The search looks for the pressure that brings the onset of strong absorption of Sc2Ge2O7 (C2/m) to 5.58 eV within 0.02 eV, using r2SCAN calculations in VASP. Each run must use one of the following settings: 0, 3, 6, 9 and 12 GPa.

A first run at 0 GPa yields 5.49 eV. The first run used an end of the available range and gave a value below the target. Only settings on one side remain, so 3 GPa is run next. It gives 5.59 eV. The result lies within the tolerance of the target, and the search stops after two runs.